# Target mean nearest-neighbour distance for Zr2N2O (I4/mmm): a search over biaxial strain in the (100) plane

At which biaxial strain in the (100) plane does the mean nearest-neighbour distance of Zr2N2O (I4/mmm) come to 2.0427 Å, within 0.0007 Å? Calculations with PBEsol, run in SIESTA, are used to settle this. No runs can be made between the listed settings, which are 0, +1, +2 and +3 %.

The first run, at 0 %, gives 2.0341 Å. The latest result is too low. The next setting is taken from the side indicated by the fact that stretching a crystal usually moves its atoms apart, so the search proceeds to +1 %, where the value is 2.0383 Å. From the last two points, a linear estimate places the target at roughly +2.0 %. The run at +2 %, the closest setting on offer, returns 2.0431 Å. The result is within the tolerance, so the workflow accepts it and stops the search.